Which of 12 crystals that contain calcium has an effective electron mass of 0.52 mₑ, within 0.03 mₑ? We calculate the effective electron mass with optB88-vdW in SIESTA 5.4.2, one candidate at a time. For each candidate, the band gap is already known from earlier calculations:

| candidate | structure | band gap (eV) |
|---|---|---|
| CaClF | P4/nmm | 5.9 |
| CaZnBiF | P4/nmm | 0.3 |
| CaMgInAgSe4 | I-4 | 1.2 |
| CaZnO2 | I4_1/amd | 2.5 |
| CaTi2SnO6 | P4mm | 1.4 |
| Ca2SiGeN4 | I-4 | 3.6 |
| CaMgCd2Cl8 | P2/m | 3.7 |
| CaCl2 | fluorite | 5.1 |
| CaSO4 | Cmcm | 5.7 |
| KCaCl3 | cubic perovskite | 4.8 |
| Ca3SnI8 | P3m1 | 2.3 |
| BaCa2Sn3O9 | P4/mmm | 0.5 |

To choose among the candidates, the search uses what earlier results show for crystals that contain calcium, namely that a larger band gap mostly comes with a larger effective electron mass.

We begin with CaZnBiF and obtain 0.16 mₑ.

Too low, so we pick a crystal with a larger band gap, namely Ca2SiGeN4 at 3.6 eV. It yields 0.36 mₑ.

The result lies below the target. We therefore turn to KCaCl3, whose band gap of 4.8 eV is larger, and obtain 0.45 mₑ.

A linear estimate gives a band gap of about 5.7 eV. CaSO4 comes nearest among the remaining candidates, with 5.7 eV, and its result is 0.52 mₑ.

This value meets the target of 0.52 mₑ, so the search has found its crystal.